Determination of the strain along [100] under uniaxial stress required for a target volume per atom in W2Mo2Te7S (Pm)

The aim was to identify the strain along [100] under uniaxial stress at which W2Mo2Te7S (Pm) has a volume per atom of 24.863 Å³, within 0.030 Å³. To this end, rev-vdW-DF2 calculations were carried out with VASP. Only the settings -2, -1, 0, +1 and +2 % could be sampled in the calculations.

The first calculation, performed at 0 %, yielded 24.582 Å³. The value obtained so far was too low. Since stretching a crystal usually gives it more volume, the search moved to +1 %, which gave 24.725 Å³. The target is reached at about +2.0 % according to a straight line through the last two results. At +2 %, the closest available setting, 24.869 Å³ was found. Agreement within the tolerance was thereby reached after three runs, and the search was ended.